# Searching among films that contain magnesium for a given electron affinity

Candidates from a set of 10 films that contain magnesium are calculated in turn, with r2SCAN in the unnamed plane-wave code, until one has an electron affinity within 0.070 eV of 2.834 eV. The geometries come from an earlier relaxation with PBEsol. Earlier calculations give the band gap for every candidate. The values are as follows.

| candidate | crystal structure | film | band gap (eV) |
|---|---|---|---|
| Mg5Se2S3(010) | Cm | 6.1 Å | 3.399 |
| MgZnO2(11-20) | P3m1 | 6.5 Å | 2.568 |
| Mg9Zn4Sn2O15(100) | – | 13 Å, Sn at the surface | 0.943 |
| MgZn4O5(100) | I-4 | 7.2 Å | 1.724 |
| Mg2Zn3S5(11-20) | R3m | 7.7 Å | 3.408 |
| MgGaInO4(11-20) | R3m | 8.4 Å | 2.353 |
| MgO(10-10) | – | 12 Å, Mg at the surface | 3.725 |
| Mg3ZnO4(10-10) | – | 12 Å, Zn at the surface | 2.660 |
| MgSnAs2(11-20) | R3m | 8.6 Å | 0.844 |
| MgZn4Se4S(11-20) | R3m | 8.0 Å | 2.708 |

The choice is guided by earlier results for films that contain magnesium. In these, a larger band gap mostly accompanies a smaller electron affinity.

MgZn4Se4S(11-20) is calculated first and gives an electron affinity of 3.414 eV.

The result exceeds the target. The next candidate should have a larger band gap, and Mg5Se2S3(010), at 3.399 eV, is chosen. It yields 2.801 eV.

This crystal fulfils the condition. The search ends after two runs.